The aim is to establish, by PBE calculations in GPAW 26.7.0, the biaxial strain in the (0001) plane at which the mean nearest-neighbour distance of SiGe2Sn (P3m1) equals 2.527 Å to within 0.002 Å. Calculations can only be run at the following settings: -2, -1, 0, +1 and +2 %.

We began at 0 %, which gives 2.532 Å.

Because stretching a crystal usually moves its atoms apart, a value that is too high points towards −1 %. That setting is run next and yields 2.520 Å. Neither −1 % nor 0 % gives a result within tolerance, although the target of 2.527 Å lies between them and no setting sits between the two. The closer of the pair is 0 %, with 2.532 Å. Interpolating linearly gives an estimate of about −0.4 %.